**Matching a wanted minimum optical phonon frequency for GeSnO4 (Cmmm) by adjusting the pressure**

Target: a minimum optical phonon frequency of 93.5 cm⁻¹ for GeSnO4 (Cmmm), give or take 1.0 cm⁻¹. The setting to find is the pressure. Calculations are done with PBE in VASP. The available settings are 0, 2.5, 5 and 7.5 GPa. There are no runs at any other setting.

Starting point: 0 GPa, which gives 117.4 cm⁻¹. We started at one end of the settings and landed too high. So the search continues on the only side left, with 5 GPa, giving 102.8 cm⁻¹. A linear estimate from the last two runs gives about 8.2 GPa. The closest available setting is 7.5 GPa, and it gives 93.9 cm⁻¹. That is within the tolerance, so the search stops here.